**A search among crystals that contain tantalum for a given maximum zone-centre phonon frequency without LO shift**

This page tracks a search through 10 crystals that contain tantalum for a maximum zone-centre phonon frequency without LO shift of 245 cm⁻¹ within 20 cm⁻¹, with each candidate calculated separately in VASP at the AM05 level.

The table below collects the volume per atom for every candidate, taken from earlier calculations.

| candidate | volume per atom (Å³) |
|---|---|
| TaC (rock salt) | 10.9 |
| TiTaW2 (P4mm) | 16.0 |
| TiTaAlW (F-43m) | 15.9 |
| TaNi2Si2 (I4/mmm) | 12.5 |
| ScTa (P4/mmm) | 19.5 |
| HfTa (P4/mmm) | 19.5 |
| TiTaRu2 (P4/mmm) | 14.7 |
| TiTaMo2 (P4mm) | 15.9 |
| TaNbRu2 (P4/mmm) | 15.5 |
| TaNb (P4/mmm) | 18.0 |

Among crystals that contain tantalum, a larger volume per atom has mostly gone together with a lower maximum zone-centre phonon frequency without LO shift in earlier results. We use this to choose the next candidate.

Starting with HfTa, the maximum zone-centre phonon frequency without LO shift is 99 cm⁻¹.

Because the result is too low, we choose TiTaW2 next, whose volume per atom of 16.0 Å³ is smaller. Its value is 284 cm⁻¹.

Because the result is too high, we choose TaNb next, whose volume per atom of 18.0 Å³ is larger. Its value is 193 cm⁻¹.

The search ends here without a match. Going by the results so far and the rule that guided the search, the crystal we are after should have a volume per atom between 16.0 Å³ and 18.0 Å³, but none of the candidates we have not yet tried falls in that range. The closest result came from TiTaW2, at 284 cm⁻¹.